The target is a mean nearest-neighbour distance of 2.457 Å ± 0.005 Å for AlNi (CsCl type). The shear strain between [001] and [110] is varied, and each setting is evaluated with optB88-vdW in VASP. The runs are restricted to the settings 0, +2.25, +4.5 and +6.75 %.

At 0 %, the first calculation yielded 2.500 Å.

A value that was too high was obtained with the first run, which used an extreme setting. Settings on one side only are left to be tried. +2.25 % was run next and yielded 2.473 Å.

A straight line through the last two runs reaches the target at about +3.6 %. The nearest available setting, +4.5 %, gave 2.447 Å.

Neither +2.25 % nor +4.5 % gives a result within the tolerance of the target, although 2.457 Å lies between the two. No further settings are available between them. The best result is 2.447 Å, obtained with +4.5 %, and the target corresponds to about +3.6 % on a straight line between the two results.